Target: a substitution energy of 8.743 eV, tolerance 0.200 eV, among 15 lead-doped crystals. The calculations use SevenNet-l3i5 in SevenNet and treat one candidate at a time.

The table lists the distance to the site's neighbours of every candidate, taken from earlier calculations.

| candidate | crystal structure | defect | mean distance to neighbours (Å) |
|---|---|---|---|
| InN | rock salt | Pb-doped, cell of 32 atoms | 2.4623 |
| SiO2 | rutile | Pb-doped, cell of 48 atoms | 2.0818 |
| Cs3Sb2Br9 | P-3m1 | Pb-doped, cell of 28 atoms | 3.0015 |
| GaCo | CsCl type | Pb-doped, cell of 32 atoms | 2.6180 |
| MoGe2 | I4/mmm | Pb-doped, +1% biaxial strain in the (001) plane, cell of 27 atoms | 2.9013 |
| NbAlRu2 | Heusler | Pb-doped, cell of 32 atoms | 2.7937 |
| TiNb4AlC2 | P-6m2 | Pb-doped, cell of 32 atoms | 3.0398 |
| V3Al | Pm-3n | Pb-doped, cell of 32 atoms | 2.8070 |
| InAgSe2 | I-42d | Pb-doped, cell of 32 atoms | 2.9590 |
| InAlN2 | I-42d | Pb-doped, cell of 32 atoms | 2.2825 |
| Al4Ga3P7 | R3m | Pb-doped, cell of 42 atoms | 2.6342 |
| AlInSbAs | P3m1 | Pb-doped, cell of 36 atoms | 2.8613 |
| AlInP2 | R3m | Pb-doped, cell of 28 atoms | 2.6348 |
| Sr2HfTiO6 | I4/m | Pb-doped, cell of 30 atoms | 2.8738 |
| Al5InSb3As3 | P3m1 | Pb-doped, cell of 48 atoms | 2.8042 |

For lead-doped crystals, earlier results link a larger distance to the site's neighbours to a lower substitution energy in most cases. The search uses this to pick candidates.

1. The search begins with Pb-doped Al5InSb3As3, whose substitution energy is 0.718 eV.
2. That is too low, so the next candidate has a smaller distance to the site's neighbours: Pb-doped InAlN2, at 2.2825 Å. It gives 1.999 eV.
3. The value is too low. Next comes Pb-doped SiO2, with a smaller distance to the site's neighbours of 2.0818 Å, and it gives 8.666 eV.

The result matches the target of 8.743 eV within the tolerance. This is the crystal the search looks for.